### Picking a crystal by its density from among crystals of space group I4/mmm that contain carbon

Among 13 crystals of space group I4/mmm that contain carbon, I looked for a density of 3.42 g/cm³ to within 0.40 g/cm³, calculating one candidate at a time with MACE-MPA-0 in MACE 0.3.16. I started from the known mean atomic mass of each candidate:

| candidate | mean atomic mass (u) |
|---|---|
| HfW2CN2 | 97.7 |
| Sc5MnAl2C2 | 35.8 |
| Zr3CN2 | 52.3 |
| Fe3C2 | 38.3 |
| Zr4TaC5 | 60.6 |
| TiTa2C3 | 74.3 |
| Ti4TaC5 | 43.2 |
| Hf5C2N3 | 95.8 |
| Sc2BC2 | 24.9 |
| Zr5C2N3 | 52.2 |
| MoC2 | 40.0 |
| Hf4VC5 | 82.5 |
| Ti5C2N3 | 30.5 |

To pick the next candidate, I leaned on a pattern seen in earlier results for crystals of space group I4/mmm that contain carbon: where the mean atomic mass is higher, the density is mostly higher as well.

1. First up is Zr3CN2, with a density of 6.97 g/cm³.
2. Since the value is too high, I chose Ti5C2N3, with a mean atomic mass of 30.5 u, which is lower. The result is 5.14 g/cm³.
3. The value is too high, so the next candidate has a lower mean atomic mass: Sc2BC2, at 24.9 u, giving 3.55 g/cm³.

That meets the target of 3.42 g/cm³, so this crystal is the one.